## Searching crystals of space group P4/mmm for a crystal with the wanted Fermi velocity

Among 10 crystals of space group P4/mmm, I look for one with a Fermi velocity of 6.70 ×10⁵ m/s, within 0.20 ×10⁵ m/s, calculating one candidate at a time with RPBE in Quantum ESPRESSO.

I start from the known mean atomic mass of the candidates, listed here.

```
candidate  mean atomic mass (u)
TaCo2Ru                   99.97
HfTiN2                    63.59
ZrMoN2                    53.80
Al2RhIr                   87.27
ZrHfN2                    74.43
Al2RhRu                   64.49
TaNi2Ru                   99.85
Al2CuRh                   55.10
TaCu2Ru                  102.28
HfGeN2                    69.78
```

Among crystals of space group P4/mmm, a higher mean atomic mass mostly goes with a lower Fermi velocity, according to earlier results. That guides which candidate I try.

1. The first candidate is TaCo2Ru, with a Fermi velocity of 3.10 ×10⁵ m/s.
2. Since the result lies below the target, I pick Al2RhRu, whose mean atomic mass is lower at 64.49 u. It gives 5.56 ×10⁵ m/s.
3. Too low, so I move to a lower mean atomic mass. Al2CuRh has 55.10 u and comes out at 6.68 ×10⁵ m/s.

This meets the target 6.70 ×10⁵ m/s within the tolerance, and the search ends with this crystal.